We have 14 crystals of four elements and want one whose formation energy is −1.8371 eV/atom, give or take 0.0700 eV/atom. The formation energy is calculated with PBEsol in VASP 6.6.1, one candidate at a time. We already have the mean nearest-neighbour distance for all candidates from earlier work, as follows.

```
candidate             mean nearest-neighbour distance (Å)
InAgW2O8 (P2)                                      1.9135
YCuSeO (R3m)                                       2.2231
Co3GeSnS2 (R-3m)                                   2.2695
BaSbPO2 (P4/mmm)                                   2.3824
ZrHfTiSe6 (P3m1)                                   2.6227
PtIrSiGe (Pmn2_1)                                  2.4371
Fe3CoNi4Pt4 (Pmm2)                                 2.5683
ScPb2PTe6 (Fm-3m)                                  2.8548
ScAlGeO (R-3m)                                     2.1165
Cd3Ag2Au3Pd4 (P-3m1)                               2.7496
ZrHf2Ti2O10 (R3m)                                  2.0877
CaZrIr6Si4 (P6/mmm)                                2.5296
In5SbAs2P2 (I-4m2)                                 2.6150
Cs3KAg4O4 (Imm2)                                   2.3093
```

In earlier results for crystals of four elements, those with a larger mean nearest-neighbour distance have tended to show a higher formation energy, and we use that to choose the next candidate. Our first calculation, for Cd3Ag2Au3Pd4, gives −0.2176 eV/atom. To bring the value down to the target, we chose a crystal with a smaller mean nearest-neighbour distance, namely Co3GeSnS2 at 2.2695 Å. The result is −0.4142 eV/atom. That is too high, so we moved to a crystal with a smaller mean nearest-neighbour distance: InAgW2O8, at 1.9135 Å. It gives −1.8277 eV/atom. So this is the crystal we were looking for, and the search ends after three runs.